### Which of the crystals that contain magnesium has the desired Debye temperature?

The aim was to find, among 11 crystals that contain magnesium, a crystal whose Debye temperature is 187.47 K to within 20.00 K. Each candidate was calculated separately using PBEsol in VASP. The candidates and their known mean atomic masses are as follows.

```
candidate   structure  mean atomic mass (u)
MgZnCdO3       P2_1/m                 41.68
K2MgH4         I4/mmm                 15.22
Mg2Cd3Te5       I-4m2                102.38
MgZnSeS           R3m                 50.18
Mg3HgSe4        P-43m                 73.67
CaMgAlAgS4        I-4                 40.93
Mg2Cu2SnSb      P-4m2                 69.36
YMgNO          P4/mmm                 35.80
Mg3CdSeS3        Pmm2                 45.06
Mg4Se3S         P-43m                 45.77
Mg4SnN4         P-43m                 30.22
```

Among crystals that contain magnesium, a higher mean atomic mass has generally gone together with a lower Debye temperature in earlier results. The selection here is guided accordingly.

Starting with Mg4Se3S, the result is 261.26 K. The value is too high. Moving to a higher mean atomic mass, the next candidate was MgZnSeS, with 50.18 u, and it gave 289.87 K. For MgZnSeS, the outcome departed from the target instead of approaching it, indicating that the mean atomic mass is only a rough guide. Since the result is above the target, I chose a crystal with a higher mean atomic mass, namely Mg3HgSe4 (73.67 u), which gave 200.83 K. The result agrees with 187.47 K, which identifies this crystal as the one sought.